### Choice of the biaxial strain in its plane for a given electron affinity of NiCl2 (single layer)

Calculations with PBEsol in the unnamed plane-wave code are used to find at which biaxial strain in its plane the electron affinity of NiCl2 (single layer) comes to 5.42 eV, within 0.01 eV. The available settings are -1.2, 0, +1.2 and +2.4 %. No other settings can be run.

First run: 0 %, giving 5.37 eV.
The value is too low, and the direction is not yet known. A run at +2.4 % gives 5.48 eV.
A linear estimate from the last two runs puts the target near +1.1 %. We run at +1.2 %, the closest setting, and get 5.42 eV.
The result meets the target of 5.42 eV within the tolerance. The search ends after three runs.

The full list of runs is given below, in run order.

| strain (%) | electron affinity (eV) |
|---|---|
| 0 | 5.37 |
| 2.4 | 5.48 |
| 1.2 | 5.42 |